For Si2N2O (Cmc2_1), the biaxial strain in the (010) plane is sought at which the volume per atom equals 11.9 Å³ to within 0.1 Å³. The volume per atom is calculated with r2SCAN using the unnamed code. Only the settings -3, -2, -1 and 0 % were available for the calculations.

A first calculation was made at −1 %. It gave 11.7 Å³.

The present result is too low, and because stretching a crystal usually gives it more volume, the appropriate side of the range is clear. The next run, at 0 %, returned 11.9 Å³. This result falls within the accepted tolerance around the target of 11.9 Å³. No further setting was tested.